Tuning the in-plane stress of ZnCdTe2 (R3m) by biaxial strain in the (0001) plane

The target is an in-plane stress of -1.551 GPa for ZnCdTe2 (R3m), with a tolerance of 0.100 GPa. We vary the biaxial strain in the (0001) plane and compute each setting with PET-OMat-S in UPET 0.3.1. We restrict the calculations to the settings -2, -1, +1 and +2 %, since the setup admits no others.

The first run, at +2 %, gives 1.369 GPa. The current value is too high. Since more stretching needs more tensile stress, the search moves to -1 %, which gives -0.758 GPa. The last two runs define a line that meets the target at roughly -2.1 %. We take the nearest setting, -2 %, and get -1.579 GPa. The value falls within the tolerance. We stop the search.